At what biaxial strain in the (100) plane does the volume per atom of WMo3N4 (C2/m) reach 9.86 Å³, within 0.03 Å³? Calculations with PET-MAD-S 1.6 in UPET answer the question. The calculations could be run only at -2.4, -1.2, 0, +1.2 and +2.4 %.

A first run at 0 % returns 10.00 Å³. A known effect guides the next step: stretching a crystal usually gives it more volume. The value so far is too high. So the search moves to −2.4 %. That run gives 9.68 Å³. Drawing a straight line through the last two results points to about −1.1 %. The closest setting we can use is −1.2 %. It gives 9.84 Å³. That counts as a match for 9.86 Å³. The search stops after three runs.